Nb3Sn (Pm-3n): setting the density of states near the Fermi level by biaxial strain in the (001) plane

Using VASP with r2SCAN, we look for the biaxial strain in the (001) plane at which the density of states near the Fermi level of Nb3Sn (Pm-3n) comes to 1.26 states/eV per atom, to within 0.02 states/eV per atom. Sampling is restricted to 0, +1, +2 and +3 %, with nothing in between.

A first calculation at 0 % returns 1.43 states/eV per atom. With the first run at a limit of the range and its value too high, the remaining choices all lie on one side. The run at +1 % yields 1.25 states/eV per atom.

This falls within the tolerance, so the search for 1.26 states/eV per atom ends with two runs. Between the runs, an interpolation places exactly 1.26 states/eV per atom at about +0.94 %.